Calculations with PBE in GPAW 26.7.0 are used to find the biaxial strain in the (001) plane at which the in-plane stress of Cu3AsS4 (Pmn2_1) is −0.716 GPa, within 0.100 GPa. Runs can be performed at -1, -0.5, +0.5 and +1 % and at no other settings.

The first run, at +1 %, gives 1.423 GPa. The current value is too high. It is known that more stretching needs more tensile stress. The search therefore moves to −0.5 %, which yields −0.748 GPa. Since this is within the tolerance, the search terminates here, having required two runs.